Calculations with PBEsol in Quantum ESPRESSO are used to locate the strain along [100] under uniaxial stress at which HfTi3CN (Amm2) has a volume per atom of 13.214 Å³, within 0.010 Å³. Calculations are available only at -3, -2, -1 and 0 %.

The initial run is made at -1 % and gives 13.142 Å³.

So far the value is too low. It is known that stretching a crystal usually gives it more volume. The next run accordingly used 0 % and obtained 13.215 Å³.

This satisfies the tolerance around the target 13.214 Å³, and the search concludes after two runs.

An interpolation between the calculated points puts exactly 13.214 Å³ at about -0.01 %.